## Strain along [010] under uniaxial stress as a control parameter for the volume per atom of CoNiRu (C2/m)

The aim here is to find the strain along [010] under uniaxial stress at which the volume per atom of CoNiRu (C2/m) equals 11.91 Å³ to within 0.01 Å³. The calculations use r2SCAN as implemented in VASP. Calculations are available only at -1.5, 0, +1.5 and +3 %.

The first run, at 0 %, gives 11.80 Å³. It is known that stretching a crystal usually gives it more volume. Given a result that is too low, the search continued with +1.5 %, which gave 11.86 Å³. A straight line through the previous two results crosses the target at about +2.8 %. Taking the nearest available setting, +3 %, yields 11.91 Å³. This result, 11.91 Å³ at +3 %, meets the target of 11.91 Å³, so the search ends after three runs.